We want the strain along [0001] under uniaxial stress at which Mg2SeS (P3m1) has a band gap of 4.41 eV, to within 0.01 eV. The runs use PBE0@PBE in GPAW. Structure relaxation was done separately, with PBEsol. The available settings are -1, 0, +1 and +2 %. There are no runs at any other setting.

First run, at 0 %: 4.52 eV. That is too high, and one run does not tell us which way to go. So a second run at −1 %: it gives 4.58 eV. A linear estimate from the last two runs gives about +1.8 %. The closest available setting is +2 %, and it gives 4.39 eV. The target lies between the results at 0 % and +2 %, so next is +1 %, between the two. It gives 4.46 eV. The results for +1 % and +2 %, two neighbouring settings, lie on either side of 4.41 eV. Neither is within the tolerance. Closest is +2 %, at 4.39 eV. Joining the two results with a straight line, the target is reached at about +1.7 %.

Written out in one place, the runs above in the order they were made:

| strain (%) | band gap (eV) |
|---|---|
| 0 | 4.52 |
| −1 | 4.58 |
| 2 | 4.39 |
| 1 | 4.46 |